Using the unnamed code with r2SCAN, we go through 15 crystals that contain silver, one at a time, to find a maximum zone-centre phonon frequency without LO shift of 201 cm⁻¹ within 10 cm⁻¹. The candidates and their mean atomic mass, which is known in advance, are as follows.

| candidate | mean atomic mass (u) |
|---|---|
| Cu2AgIr (I-4m2) | 106.8 |
| AgIr2W (P4/mmm) | 169.0 |
| SrAgGe3 (I4mm) | 82.7 |
| LiAl2AgTe4 (I-4) | 84.9 |
| ZnAg2SiS4 (Pmn2_1) | 54.7 |
| AgMo (Pmma) | 101.9 |
| LiTa2AgS6 (R3) | 66.9 |
| Ag2GeO3 (Pmmn) | 56.1 |
| Cu2AgIr (P4/mmm) | 106.8 |
| Al2CoAg (Heusler) | 55.2 |
| Al5AgWMo (P4/mmm) | 65.3 |
| CdAg2GeSe4 (I-42m) | 89.6 |
| Al3Ag2 (P-3m1) | 59.3 |
| AlCoAg (I4mm) | 64.6 |
| BeAg2SnS4 (I-4) | 59.0 |

In earlier results for crystals that contain silver, mean atomic mass and maximum zone-centre phonon frequency without LO shift mostly move in opposite directions: a higher mean atomic mass tends to mean a lower maximum zone-centre phonon frequency without LO shift.

For Al5AgWMo, the first candidate, we obtain 363 cm⁻¹. Too high. We move to CdAg2GeSe4, whose mean atomic mass is higher at 89.6 u, and get 267 cm⁻¹. With the result above the target, the next choice is AgMo, which has a higher mean atomic mass of 101.9 u. Its result is 204 cm⁻¹. This is close enough, so the search ends with this crystal after three runs.